**Dependence of the lattice parameter a of Si5Ge2C3 (Imm2) on pressure**

The aim is the pressure that brings the lattice parameter a of Si5Ge2C3 (Imm2) to 3.082 Å within 0.002 Å. The calculations use LDA in the unnamed plane-wave code. Calculations are available only at 0, 1.5, 3 and 6 GPa.

A first run at 3 GPa returns 3.074 Å. It is known that pressure usually shortens the lattice parameters. As the result was too low, the search moved to 0 GPa and obtained 3.101 Å.

A straight line through the last two runs reaches the target at about 2.1 GPa. The nearest available setting, 1.5 GPa, gives 3.086 Å. Neither 1.5 GPa nor 3 GPa reaches 3.082 Å within the tolerance, although the two neighbouring settings bracket it. A linear fit through both results gives about 2.0 GPa. The best available setting is 1.5 GPa, with 3.086 Å.